We run VASP with PBEsol on Hf4CN3 (Cmmm) and change the biaxial strain in the (100) plane until the mean nearest-neighbour distance lands on 2.2679 Å, within 0.0010 Å. The settings we can actually compute are 0, +1, +2 and +3 %, and that is the full list.

At +1 %, our first calculation gives 2.2613 Å.
Right now we are too low. Here the physics helps: stretching a crystal usually moves its atoms apart. That points us to +3 %, which gives 2.2741 Å.
If we draw a straight line through the last two points, it reaches the target near +2.0 %. We run the closest available setting, +2 %, and get 2.2680 Å.
That is within the tolerance, so we stop here after three runs.